**Selection by formation energy among crystals of space group P3m1**

PBEsol calculations in VASP, one candidate at a time, seek a formation energy of −2.49 eV/atom (within 0.07 eV/atom) among 15 crystals of space group P3m1.

The candidates, with their known mean atomic mass:

| candidate | mean atomic mass (u) |
|---|---|
| HfNbV2N4 | 53.66 |
| B3BiAs2 | 65.21 |
| Ti2SnCN2 | 42.41 |
| VW2CN2 | 76.44 |
| ScInO3 | 41.55 |
| Ta3Nb5N8 | 69.96 |
| Zn2SnO3 | 49.58 |
| ZrTa5Ge3C3 | 104.16 |
| Ca2AsCl | 47.63 |
| Y3ScAl4In4N12 | 43.62 |
| In3NiCu | 93.34 |
| SrGaGeH | 57.75 |
| ZrTaNb4N6 | 60.65 |
| CdSnPbS3 | 89.08 |
| Co2Ag5Pd2Sn3 | 102.18 |

In earlier results for crystals of space group P3m1, the formation energy is mostly higher where the mean atomic mass is higher. Candidates are chosen accordingly.

First candidate: Y3ScAl4In4N12, giving −0.91 eV/atom. Since the value is too high, the search moves to a lower mean atomic mass: ScInO3 (41.55 u), giving −2.54 eV/atom. The result is within the tolerance, and this crystal is the one sought.